### Worked example: which pressure yields the wanted lattice parameter a for Ti2NiMo3 (Cm)

Our target is a lattice parameter a of 9.245 Å for Ti2NiMo3 (Cm), with a tolerance of 0.006 Å. The quantity to vary is the pressure. Calculations are done with PBE in VASP. Runs are possible only at the settings 0, 1.5, 3 and 6 GPa.

We begin at 0 GPa. The result is 9.275 Å. Physics helps here: pressure usually shortens the lattice parameters. The current value is too high. So we move to 1.5 GPa. Its result is 9.246 Å. This lies within the tolerance, so we are done.